Which of 12 crystals of space group P4/mmm has an elastic constant C13 of 152.57 GPa, within 6.00 GPa? The elastic constant C13 is calculated with PET-MAD-S 1.6 in UPET, one candidate at a time.

From earlier calculations, the candidates have the following values of formation energy.

```
candidate   formation energy (eV/atom)
In2CN                           0.7565
Cs2LiLaCl6                     -2.4270
Ta6PtRh                        -0.1785
Pt5PbSb                        -0.1158
Cs3Rb2Cl5                      -2.2429
InPt6Sb                        -0.3298
LiAgCl2                        -1.3365
TiRu2Mo                        -0.3155
NbPtRu2                        -0.4458
BaYSe2F                        -2.8963
NbPtMo2                        -0.1454
ZrHfB2                         -0.4662
```

Earlier results for crystals of space group P4/mmm show that those with a higher formation energy mostly have a higher elastic constant C13. This guides the choice of candidates.

The first candidate is InPt6Sb, whose elastic constant C13 comes out as 142.94 GPa. The value lies below the target. The next candidate has a higher formation energy: Ta6PtRh, at -0.1785 eV/atom, which gives 153.45 GPa. This crystal fulfils the requirement. No further candidates are examined.